### Biaxial strain in the (110) plane and the density of ZrCo2Si2 (I4/mmm)

At which biaxial strain in the (110) plane does the density of ZrCo2Si2 (I4/mmm) reach 6.688 g/cm³, within 0.010 g/cm³? SevenNet-l3i5 calculations in SevenNet are used to find out. Runs are available only at -3, -2, -1 and 0 %.

The search starts at 0 %, where the value is 6.489 g/cm³.

Because stretching a crystal usually lowers its density, a value that is too low calls for a move toward -2 %. That run gives 6.621 g/cm³.

A linear estimate from the last two runs puts the target near -3.0 %. The closest setting available is -3 %, and it yields 6.681 g/cm³.

This is within the tolerance, and the search ends.